## Target estimated Vickers hardness within crystals that contain tin

This entry searches 11 crystals that contain tin for an estimated Vickers hardness of 5.32 GPa. A deviation of 0.70 GPa is accepted. Each candidate is calculated in turn with PET-OMAD-S in UPET. The table below lists one value per candidate. That value is the volume per atom, taken from earlier calculations.

| candidate | volume per atom (Å³) |
|---|---|
| Si4SnC5 (Cm) | 11.3 |
| Si3Sn5 (P-43m) | 28.8 |
| Si5SnC6 (Cm) | 11.2 |
| Si14GeSn (P-42m) | 20.9 |
| Si3Ge3SnC (P3m1) | 19.8 |
| Si3GeSn2 (P3m1) | 24.6 |
| Si10SnC (C222) | 18.8 |
| Si3Sn (Fmm2) | 24.5 |
| Ge11Sn (P3m1) | 23.7 |
| SiGe10Sn (Pm) | 23.4 |
| Si4Ge3Sn2C3 (P3m1) | 17.3 |

Earlier results for crystals that contain tin show a trend. Those with a larger volume per atom mostly have a lower estimated Vickers hardness. This guides the choice of candidate.

The calculation for Si4Ge3Sn2C3 comes first. Its estimated Vickers hardness is 8.29 GPa. This is above the target. The next candidate should have a larger volume per atom. The choice is Si10SnC (18.8 Å³), which gives 8.22 GPa. The value is too high. The search moves to a larger volume per atom. For Si14GeSn, with 20.9 Å³, the result is 6.84 GPa. If the last two results are joined by a straight line, the target corresponds to a volume per atom of roughly 23.2 Å³. Among those not yet calculated, SiGe10Sn (23.4 Å³) is nearest, and the result is 5.36 GPa. This crystal is the one that was looked for.